### Finding a target minimum direct gap among crystals of space group Fd-3m

Which of the 9 crystals of space group Fd-3m reaches a minimum direct gap of 5.6 eV, within 0.2 eV? The candidates are calculated in turn with HSEsol, using VASP. The geometries entering these calculations come from an earlier relaxation with r2SCAN.

The candidates and their known mean atomic mass are as follows.

\begin{tabular}{lr}
\hline
candidate & mean atomic mass (u) \\
\hline
HfS2 & 81 \\
SnO2 & 50 \\
SiO2 & 20 \\
Al2Si2O7 & 20 \\
TiS2 & 37 \\
La2Ti2O7 & 44 \\
GeO2 & 35 \\
TiO2 & 27 \\
Sc2Si2O7 & 23 \\
\hline
\end{tabular}

For crystals of space group Fd-3m, earlier results indicate that a higher mean atomic mass mostly goes with a smaller minimum direct gap, and the choice of candidates is guided by this. Starting with TiO2, the minimum direct gap is found to be 4.9 eV. Since the value lies below the target, SiO2 follows, with its lower mean atomic mass of 20 u. It yields 7.2 eV. A linear estimate from the last two results suggests a mean atomic mass of about 25 u. The closest remaining candidate is Sc2Si2O7, at 23 u, which yields 5.7 eV. With this value the target of 5.6 eV is met within the tolerance, and this crystal is taken as the one sought.